# Which of the crystals that contain gallium has the minimum direct gap we need

To find a crystal with a minimum direct gap of 0.435 eV (within 0.060 eV) among 16 crystals that contain gallium, I ran LDA calculations in FLEUR, one candidate after another. The crystal structures themselves come from an earlier relaxation with PBE+D3(BJ).

The table below lists each candidate together with its mean atomic mass, known beforehand.

| candidate | structure | mean atomic mass (u) |
|---|---|---|
| GaInS2 | P3m1 | 62.17 |
| LiGaCl4 | C2/m | 36.41 |
| ScGaO3 | P3m1 | 32.54 |
| GaCuCl4 | C2/m | 45.84 |
| GaInSe2 | P-3m1 | 85.62 |
| GaInS2 | Pm | 62.17 |
| GaInSeS | P-3m1 | 73.89 |
| GaS | P6_3mc | 50.89 |
| Ga2TeSe | P-3m1 | 86.50 |
| GaSe | P6_3mc | 74.35 |
| Ga2In2Se3S | P3m1 | 79.76 |
| GaInSeS | P-6m2 | 73.89 |
| Ga2TeSe | R3m | 86.50 |
| Ga3InS4 | P3m1 | 56.53 |
| GaInS2 | R3m | 62.17 |
| GaSBr | Pmmn | 60.56 |

Within crystals that contain gallium, earlier results point to a smaller minimum direct gap for those with a higher mean atomic mass in most cases, so I used that as a guide.

GaInS2 (Pm) was calculated first and gave a minimum direct gap of 0.817 eV. That is too high, so the next candidate had a higher mean atomic mass: GaInSeS (P-3m1), at 73.89 u. It gave 0.419 eV. So this is the crystal in question, and the search ended after two runs.